Matching a target mean nearest-neighbour distance within crystals that contain strontium

From 12 crystals that contain strontium, find one with a mean nearest-neighbour distance of 3.0203 Å, to within 0.0400 Å. Candidates are calculated singly with PBEsol in VASP 6.6.1. The table gives the known mean atomic mass of the candidates:

```
candidate            mean atomic mass (u)
Sr2SeS (R-3m)                          72
BaSrTa2N2O4 (I-42m)                    68
Sr2ScNbO6 (P4/mmm)                     41
SrO (NiAs type)                        52
BaSrBr2F2 (R-3m)                       70
SrTi3O6 (R32)                          33
Sr2NiSO6 (I4/m)                        36
Sr2MnTeO6 (I4/m)                       45
SrCa6Sn (P4/mmm)                       56
Sr2CuWO6 (Fm-3m)                       52
SrSn2PbSe6 (Imm2)                     101
SrCd3F8 (Pm-3m)                        48
```

Among crystals that contain strontium, a higher mean atomic mass has mostly gone with a larger mean nearest-neighbour distance in earlier results, so the search uses this as a guide.

Candidate one, SrO, has a mean nearest-neighbour distance of 2.5561 Å.

Since the value is too low, the search moves to a higher mean atomic mass. The choice is BaSrBr2F2 (70 u), which gives 2.8393 Å.

That is too low, so a crystal with a higher mean atomic mass comes next: Sr2SeS, with a mean atomic mass of 72 u. It gives 3.0284 Å.

The search therefore ends here, after three runs, with the crystal that reaches 3.0203 Å.